# Finding the thickness of a film with (10-10) faces at which PtTe2 (CdI2 type) reaches a target mean nearest-neighbour distance

This section seeks the thickness of a film with (10-10) faces that brings the mean nearest-neighbour distance of PtTe2 (CdI2 type) to 2.6634 Å, within 0.0010 Å. The calculations are done with MACE-MPA-0 in MACE 0.3.16. Within this work, runs are possible at 3.5, 7, 10.5 and 14 Å and at no other settings.

The first run, at 10.5 Å, gives 2.6750 Å. Since the value is too high and one run alone cannot show the direction, a second run follows at 14 Å, giving 2.6832 Å. Moving away from the target means the other side must be tried, so a run is made at 3.5 Å, which yields 2.6543 Å. Between 3.5 Å and 10.5 Å the target must be reached, so a run is made at 7 Å, giving 2.6639 Å. This is within the tolerance, so the search ends here.